# Finding the biaxial strain in the (0001) plane at which SiGe5Sn2 (R3m) reaches a target mean nearest-neighbour distance

We want the biaxial strain in the (0001) plane at which SiGe5Sn2 (R3m) has a mean nearest-neighbour distance of 2.5299 Å. A tolerance of 0.0008 Å is allowed. The runs use GFN1-xTB in tblite 0.8.0. Runs are possible only at -3, -2, -1 and 0 %.

The first run is at -2 %. It gives 2.5262 Å. So far the value is too low. Physics helps here: stretching a crystal usually moves its atoms apart. The next run therefore uses 0 % and gives 2.5334 Å. The linear estimate from the last two runs is about -1.0 %. We take -1 %, the closest available setting. The result is 2.5297 Å. This meets the target of 2.5299 Å. The search took three runs.